Which of 9 crystals of three elements has a formation energy of −0.6939 eV/atom, to within 0.0300 eV/atom? We calculate the formation energy for one candidate at a time, using SevenNet-0 in SevenNet.

We start from what earlier calculations have already established, namely the mean nearest-neighbour distance of each candidate, given in the table that follows.

| candidate | mean nearest-neighbour distance (Å) |
|---|---|
| MnCo6Pt (P4/mmm) | 2.51 |
| TlAgTe (Pnma) | 3.03 |
| ZrSi4Ge5 (I-4m2) | 2.44 |
| Be4Te3O (P-43m) | 1.99 |
| GaCuS2 (P3m1) | 2.26 |
| Al3BiO6 (R3) | 1.93 |
| TiAl2Ru (F-43m) | 2.68 |
| YFeNi4 (P-6m2) | 2.50 |
| Na2Cu4S3 (C2/m) | 2.42 |

Earlier results for crystals of three elements show that those with a larger mean nearest-neighbour distance mostly have a higher formation energy, and we use this to guide the choice among the candidates.

1. Beginning with TiAl2Ru, we find −0.5632 eV/atom.
2. The value lies above the target, so the next candidate should have a smaller mean nearest-neighbour distance. We take MnCo6Pt, with 2.51 Å, and obtain −0.0024 eV/atom.
3. Contrary to our rule of thumb, MnCo6Pt takes us further from the target. Clearly the mean nearest-neighbour distance does not decide everything, and the search goes on. We are above the target and therefore move to a smaller mean nearest-neighbour distance. For GaCuS2, at 2.26 Å, we find −0.5067 eV/atom.
4. Since the result is too high, we choose Be4Te3O, whose mean nearest-neighbour distance of 1.99 Å is smaller. The calculation gives −0.7001 eV/atom.

With this result the search ends, since the crystal matches the target of −0.6939 eV/atom.